This search concerns Sc2InBN4 (Cm): which biaxial strain in the (010) plane gives an in-plane stress of -1.40 GPa, within 0.30 GPa? Each run is a PBEsol calculation in the unnamed plane-wave code. Only the settings -1.5, -0.75, +0.75 and +1.5 % are available, so the search is limited to these values.

First setting: -1.5 %. Result: -2.97 GPa. So far the result is too low. We know that more stretching needs more tensile stress, so the next run uses +0.75 %. It gives 1.72 GPa. A linear estimate based on the last two runs gives -0.75 %. Next is -0.75 %, the closest available setting, with a result of -1.58 GPa. That is within the tolerance, and the search ends after three runs.